Matching a required maximum zone-centre phonon frequency without LO shift across crystals of space group I4/mmm

Using LDA in CP2K, we calculated the maximum zone-centre phonon frequency without LO shift for one candidate at a time in order to find which of 13 crystals of space group I4/mmm reaches 511.63 cm⁻¹ within 20.00 cm⁻¹.

The following table gives the known mean atomic mass of each candidate.

```
candidate  mean atomic mass (u)
Sc2BC2                    24.95
Bi2SeO2                  105.79
VAl3                      32.97
Ge3Te2S                   84.19
TiAl3                     32.20
Sb2SeO2                   70.90
LaCd4                    117.71
SnPb2SeS2                112.70
ZrCo2Si2                  53.05
Y2InN3                    55.78
Ca4Bi2O                   84.90
Zr2N2O                    45.29
Zn2Sn3O5                  56.69
```

Among crystals of space group I4/mmm, earlier results show that a higher mean atomic mass generally goes with a lower maximum zone-centre phonon frequency without LO shift. This trend guided the choice of candidates. The search started with Ge3Te2S, yielding 169.41 cm⁻¹. To raise the value, a candidate with a lower mean atomic mass was selected. ZrCo2Si2, with 53.05 u, gave 520.92 cm⁻¹. This crystal thus satisfies the target of 511.63 cm⁻¹ and concludes the search.